Setting the onset of strong absorption of Sn2O3 (R-3) by share of Sn replaced by Ge

Calculations with r2SCAN+rVV10 (shifted to the r2SCANh gap) in VASP are used to locate the share of Sn replaced by Ge at which the onset of strong absorption of Sn2O3 (R-3) equals 4.3 eV to within 0.1 eV. Runs are available only at 0, 25, 50, 75 and 100 %.

Run 1 at 100 %: 4.6 eV.

The first result, obtained at the outermost setting, exceeds the target. All remaining settings therefore lie in one direction, and the next run, with 75 %, gives 4.3 eV. The result matches the target of 4.3 eV within the tolerance, so the search stops after two runs.